Question: which biaxial strain in the (0001) plane gives SiGe (wurtzite) a mean nearest-neighbour distance of 2.4112 Å, within 0.0010 Å? It is answered by runs with SCAN in VASP. The setting must be one of 0, +1.5, +3 and +4.5 %, as no other runs are possible.

To begin, 0 % is tried, giving 2.3887 Å. Known from physics: stretching a crystal usually moves its atoms apart. With the current value too low, the search moves to +3 % and obtains 2.4147 Å. Between 0 % and +3 % the result crosses the target, so the next run is at +1.5 %. It gives 2.4117 Å. Here the result meets the target of 2.4112 Å within the tolerance, and the search is finished. An interpolation between the runs puts exactly 2.4112 Å at about +1.47 %.